## Tuning the volume per atom of Sn2TeSe2S (P3m1) by pressure

Which pressure gives Sn2TeSe2S (P3m1) a volume per atom of 22.86 Å³ within 0.10 Å³? Calculations with PBE+D3(BJ) in the unnamed code answer this. No settings other than 0, 2, 4 and 6 GPa can be run.

A first calculation at 2 GPa returns 24.60 Å³. The value so far is too high. Since pressure lowers the volume per atom, the next run uses 4 GPa, which gives 23.67 Å³. A straight line through the last two runs reaches the target at about 5.7 GPa. The nearest available setting is 6 GPa, which gives 22.92 Å³. That matches the target of 22.86 Å³ within the tolerance, and the search stops here.

All runs described above are listed below in the order they were made.

<table>
<tr><th>pressure (GPa)</th><th>volume per atom (Å³)</th></tr>
<tr><td>2</td><td>24.60</td></tr>
<tr><td>4</td><td>23.67</td></tr>
<tr><td>6</td><td>22.92</td></tr>
</table>